### HfSiC2 (P3m1): finding the strain along [1-100] under uniaxial stress that gives the wanted volume per atom

Question: at which strain along [1-100] under uniaxial stress does the volume per atom of HfSiC2 (P3m1) reach 12.912 Å³, within 0.006 Å³? Calculations with PBEsol in Quantum ESPRESSO 7.5 are used to find out. Calculations are limited to -2.4, -1.6, -0.8 and 0 %.

The first setting tried is 0 %, which gives 13.039 Å³. Stretching a crystal usually gives it more volume. With the value too high, that points to -0.8 % as the next setting. Result: 12.999 Å³.

The last two runs, joined by a straight line, put the target near -2.54 %. Next is -2.4 %, the nearest available, with 12.916 Å³. That is within the tolerance of the target, so the search stops here.